Goal: a minimum optical phonon frequency of 67.70 cm⁻¹, with a tolerance of 3.00 cm⁻¹. Candidates: 14 crystals of space group R3m that contain phosphorus. Method: PET-MAD-S 1.6 in UPET, one crystal per run.

Each candidate comes with a known mean atomic mass, as follows:

```json
[
  {"candidate": "BaAg4SbP", "mean atomic mass (u)": 103},
  {"candidate": "GaIn4As3P2", "mean atomic mass (u)": 82},
  {"candidate": "Al3B2AsP4", "mean atomic mass (u)": 30},
  {"candidate": "ZnGeAsP", "mean atomic mass (u)": 61},
  {"candidate": "Al2GaIn2P5", "mean atomic mass (u)": 51},
  {"candidate": "Al3In2P4N", "mean atomic mass (u)": 45},
  {"candidate": "Al2In3Sb4P", "mean atomic mass (u)": 92},
  {"candidate": "CaAg4SbP", "mean atomic mass (u)": 89},
  {"candidate": "Ga2AsP", "mean atomic mass (u)": 61},
  {"candidate": "AlBP2", "mean atomic mass (u)": 25},
  {"candidate": "Al7Sb2As4P", "mean atomic mass (u)": 55},
  {"candidate": "HfTi3P3C", "mean atomic mass (u)": 53},
  {"candidate": "Ga4InAs3P2", "mean atomic mass (u)": 68},
  {"candidate": "AlB6P7", "mean atomic mass (u)": 22}
]
```

In earlier results on crystals of space group R3m that contain phosphorus, mean atomic masses and minimum optical phonon frequencies mostly move in opposite directions: a higher mean atomic mass, a lower minimum optical phonon frequency. That guides the choice.

Starting with Al7Sb2As4P gives 35.43 cm⁻¹.

The last result is below the target, so the search moves to a lower mean atomic mass. Al3B2AsP4, with 30 u, gives 69.45 cm⁻¹.

Done in two runs: this crystal is the one that was looked for.